**Screening sheets that contain selenium for a target electron affinity**

Worked exercise: from a list of 15 sheets that contain selenium, identify one with an electron affinity of 4.189 eV, give or take 0.080 eV. The calculations use r2SCAN in VASP and are done one by one. We begin with the band gap of each candidate, known from previous calculations and set out below.

```
candidate      band gap (eV)
Al3TeSeS                 2.1
Zr2PtSe6                 1.0
ZrSn2Se5S                0.7
Ga8Te2Se5S               2.2
GaIn5Te3Se3              1.8
HfSn2Se6                 0.7
Zr3PtSeS7                1.0
ZrSn3Se8                 0.6
PdSe2                    1.6
Al3Se2S                  2.3
W2SeS3                   1.8
In4Te2SeS                1.7
HfSn3Se2S6               0.8
Al4Se3S                  2.3
Al4GaInTe3Se3            2.2
```

Among sheets that contain selenium, a larger band gap has mostly gone with a smaller electron affinity in earlier results, and this guides which candidate to try. The first candidate is HfSn2Se6, whose electron affinity comes out at 5.564 eV. The result is above the target. The next candidate should have a larger band gap, and In4Te2SeS, at 1.7 eV, gives 4.178 eV. This is the crystal that meets the target of 4.189 eV, and we stop after two runs.